**CdTe (zinc blende): the strain along [110] under uniaxial stress that gives a chosen volume per atom**

This section asks which strain along [110] under uniaxial stress gives CdTe (zinc blende) a volume per atom of 34.876 Å³, within 0.010 Å³, and answers it with r2SCAN+D3(BJ) calculations in VASP 6.6.1. Calculations can be done at 0, +0.8, +1.6 and +2.4 % and at no other setting.

The first run, at +1.6 %, gives 34.844 Å³.

It is known that stretching a crystal usually gives it more volume. With the current value too low, the search continues at +2.4 %, which yields 34.917 Å³.

Since +1.6 % and +2.4 % are neighbours and their results bracket 34.876 Å³ without either falling within the tolerance, the search stops here. Of the two, +1.6 % is closer, at 34.844 Å³, and a straight line between them meets the target at about +1.95 %.